Target: an effective hole mass of 0.67 mₑ, within 0.01 mₑ. Candidates: 8 crystals of space group P3m1. Method: r2SCAN+D3(BJ) in VASP, one crystal per run. Before these calculations, all structures had been relaxed with PBE+D3(BJ).

The table below lists the minimum direct gap of each candidate, taken from earlier calculations.

\begin{tabular}{lr}
\hline
candidate & minimum direct gap (eV) \\
\hline
Al2Ga5InS8 & 1.8 \\
Al2Ga5InSe8 & 1.3 \\
GaIn3Se4 & 0.7 \\
Ga4Tl4Se5S3 & 0.4 \\
Ga4TeSe3 & 0.9 \\
Al2Ga5InTe8 & 1.0 \\
Ga3InSeS3 & 1.6 \\
Ga3InSe3S & 1.2 \\
\hline
\end{tabular}

In earlier results for crystals of space group P3m1, candidates with a larger minimum direct gap mostly showed a larger effective hole mass. That trend guides the selection here.

The calculation for Ga4Tl4Se5S3, our first candidate, returns 0.34 mₑ. To bring the value up toward the target, we try a larger minimum direct gap. Al2Ga5InSe8, at 1.3 eV, gives 0.36 mₑ. Too low. We move to a crystal with a larger minimum direct gap, namely Al2Ga5InS8 (1.8 eV), which gives 0.67 mₑ. This crystal falls within the tolerance of the target, so the search ends with it.